## Which of the crystals of two elements has the wanted Drude plasma energy?

In this part we want to find which of 11 crystals of two elements has a Drude plasma energy of 5.452 eV, within 0.200 eV. The Drude plasma energy is calculated for one candidate at a time with WC in SIESTA 5.4.2.

For each candidate, the volume per atom is known from previous calculations:

| candidate | volume per atom (Å³) |
|---|---|
| Na2Li (P-3m1) | 31.680 |
| CuPt (WC type) | 13.550 |
| InSe (rock salt) | 25.262 |
| YMg (CsCl type) | 26.564 |
| SrTl (CsCl type) | 33.079 |
| MgTl (CsCl type) | 24.297 |
| PdTe2 (CdI2 type) | 24.500 |
| AuPd (P4/mmm) | 15.931 |
| LiPt (WC type) | 13.577 |
| SrSi2 (CdI2 type) | 23.093 |
| MgAg (CsCl type) | 17.836 |

Among crystals of two elements, earlier results show that a lower Drude plasma energy is mostly found where the volume per atom is larger. This guided our choice.

For LiPt, our first candidate, we get a Drude plasma energy of 6.898 eV. The result is too high. MgAg, with a volume per atom of 17.836 Å³, is a candidate with a larger volume per atom, and it gives 8.559 eV. With MgAg the value moved the wrong way, even though the rule of thumb said otherwise. The volume per atom alone does not settle it, so we went on. Since the result lies above the target, the next candidate has a larger volume per atom. It is Na2Li, at 31.680 Å³, and it gives 5.884 eV. This is too high, so next we tried a crystal with a larger volume per atom: SrTl, whose volume per atom is 33.079 Å³. It gives 5.506 eV. This matches 5.452 eV within the tolerance, so the search is over.